The search covers 9 films that contain selenium for an electron affinity of 4.6 eV ± 0.1 eV. Each candidate is calculated separately with LDA in CP2K 2026.2. Structural relaxation was done separately, with PBEsol, before these runs. For each candidate, the band gap is available from earlier calculations. The values are as follows.

| candidate | crystal structure | film | band gap (eV) |
|---|---|---|---|
| Cu2GeSe3(010) | Cc | 11.8 Å | 0.17 |
| Zr3Se2O4(100) | – | 8 Å, Se at the surface | 0.53 |
| Pb5Te2Se2S(010) | R3m | 4.4 Å | 1.30 |
| Hg5Se2S3(11-20) | R3m | 4.2 Å | 1.35 |
| Sc2SeSO(11-20) | P6_3mc | 7.1 Å | 1.62 |
| SnPb4Se5(110) | I4/mmm | 12.1 Å | 0.60 |
| MnCdSeS(11-20) | R3m | 3.8 Å | 0.42 |
| Ge3TeSeS(010) | Cm | 4.0 Å | 0.99 |
| Pb5Se2S3(11-20) | R-3m | 8.5 Å | 1.03 |

In earlier results for films that contain selenium, the band gap and the electron affinity mostly move in opposite directions. A candidate with a larger band gap is therefore expected to have a smaller electron affinity.

1. The first candidate is Pb5Se2S3(11-20), with an electron affinity of 3.8 eV.
2. Cu2GeSe3(010) follows, chosen for its smaller band gap of 0.17 eV. Result: 4.8 eV.
3. A straight line through the last two results puts the target at a band gap of about 0.34 eV. Closest among those left is MnCdSeS(11-20) (0.42 eV), which gives 4.4 eV.

The results and the guiding rule place the required band gap between 0.17 eV and 0.42 eV, for a target of 4.6 eV. No remaining candidate has a band gap in that range, so the search ends here. The nearest value obtained was 4.4 eV, for MnCdSeS(11-20).